### Choice of biaxial strain in the (0001) plane for a target volume per atom of Hf5CuSn3 (P6_3/mcm)

We search for the biaxial strain in the (0001) plane that brings the volume per atom of Hf5CuSn3 (P6_3/mcm) to 20.42 Å³, within 0.03 Å³, using SevenNet-0 calculations in SevenNet 0.13.0. Runs can be made at -1, 0, +1 and +2 % and at no other settings.

We start at 0 % and obtain 20.63 Å³.

As the value is too high and stretching a crystal usually gives it more volume, the next run uses -1 %. The result is 20.43 Å³. This satisfies the target within tolerance, and the search ends.